Finding the right biaxial strain in the (11-20) plane for a chosen density in Cd4Hg2SeS5 (P3m1)

Calculations with PBEsol, run in the unnamed code, are used here to find the biaxial strain in the (11-20) plane that brings the density of Cd4Hg2SeS5 (P3m1) to 5.75 g/cm³ within 0.01 g/cm³. The calculations can only be run at a fixed set of settings: 0, +1.5, +3 and +4.5 %.

The search opens at 0 %, with a result of 5.93 g/cm³. The result so far is too high, and physics points the way: stretching a crystal usually lowers its density. Moving accordingly to +1.5 % gives 5.84 g/cm³.

The last two points, joined by a straight line, suggest about +3.0 %. Taking the nearest setting, +3 %, the result is 5.75 g/cm³. This lands close enough to the target of 5.75 g/cm³, and the search stops there.